Matching a set band gap within a group of crystals that contain indium

The search looks among 10 crystals that contain indium for one with a band gap of 0.882 eV, within 0.030 eV. Each candidate is calculated in turn with AM05 in SIESTA. All structures were first relaxed with PBE. The values were then calculated on these structures.

Each candidate's mean atomic mass is known beforehand, as listed below.

| candidate | structure | mean atomic mass (u) |
|---|---|---|
| InPd5As | P4/mmm | 103.12 |
| YInN2 | P4/nmm | 57.94 |
| In5AsP4 | R3m | 77.29 |
| AlGaInN3 | P3m1 | 42.26 |
| In2CdO4 | spinel | 58.01 |
| NbInGe2O6 | Amm2 | 44.90 |
| GaInTeSe | C2 | 97.78 |
| In2Cu9Au | P3m1 | 83.21 |
| GaInN2 | P4/nmm | 53.14 |
| MgIn5 | P-62m | 99.73 |

For crystals that contain indium, earlier results link a higher mean atomic mass with a smaller band gap in most cases. The choice of the next candidate followed this rule.

YInN2 is calculated first. Its band gap comes out as 0.632 eV. The value is too low. The search moves to a lower mean atomic mass. GaInN2, with 53.14 u, gives 0.273 eV. GaInN2 does not follow the rule of thumb. Its result lies further from the target. Other factors besides the mean atomic mass play a part. The search continues. Since the value is too low, we choose AlGaInN3, whose mean atomic mass is lower, at 42.26 u. Its result is 0.867 eV. The crystal meets the condition. The search took three runs.